## Finding the biaxial strain in the (0001) plane at which LaLuO3 (P3m1) reaches a target in-plane stress

Which biaxial strain in the (0001) plane gives LaLuO3 (P3m1) an in-plane stress of 3.677 GPa, within 0.400 GPa? Runs with MACE-MPA-0 in MACE are carried out until this is settled. Each run must use one of the following settings: -1.6, -0.8, +0.8 and +1.6 %.

We begin at −1.6 % and obtain −4.218 GPa.

It is known that more stretching needs more tensile stress. With the present value too low, the search therefore continues with −0.8 %, and the result is −2.025 GPa.

From the last two runs, a linear estimate gives about +1.28 %. The next run is made at +1.6 %, the setting closest to it, with the result 3.596 GPa.

This agrees with the target of 3.677 GPa within the tolerance, which concludes the search after three runs.